We search for the thickness of a hydrogen-capped film with (11-20) faces that brings the electron affinity of Si3Ge (P3m1) to 2.560 eV ± 0.050 eV. All runs use PBE0@PBE in GPAW 26.7.0. All structures had first been relaxed using PBE. The available settings are 3.9, 7.8, 11.7 and 15.6 Å. No other settings can be run.

First run: 11.7 Å, giving 2.859 eV. Too high. A second run at 3.9 Å is needed to see the trend. It gives 2.042 eV. The target lies between the results at 3.9 Å and 11.7 Å. The next run is at 7.8 Å, between the two. It gives 2.572 eV. This lies within the tolerance. The search stops here, after three runs.

All runs described above are listed here in order.

| thickness (Å) | electron affinity (eV) |
|---|---|
| 11.7 | 2.859 |
| 3.9 | 2.042 |
| 7.8 | 2.572 |